### Finding the right strain along [100] under uniaxial stress for a chosen density in Si3Sn6Pb (Cm)

We look for the strain along [100] under uniaxial stress that gives Si3Sn6Pb (Cm) a density of 5.542 g/cm³, within 0.007 g/cm³. Each run is a PBEsol calculation in VASP 6.6.1. Runs were possible at a fixed set of settings only. These were -4.5, -3, -1.5 and 0 %.

We start at 0 %. The result is 5.499 g/cm³. The current value is too low. Here the physics helps, since stretching a crystal usually lowers its density. The next setting is therefore −3 %. It gives 5.588 g/cm³. Fitting a straight line to the last two runs gives about −1.4 %. So the next run is at −1.5 %. It gives 5.543 g/cm³. The value is within the tolerance. No further runs are needed.

The table below lists every run described above, in the order they were made.

| strain (%) | density (g/cm³) |
|---|---|
| 0 | 5.499 |
| −3 | 5.588 |
| −1.5 | 5.543 |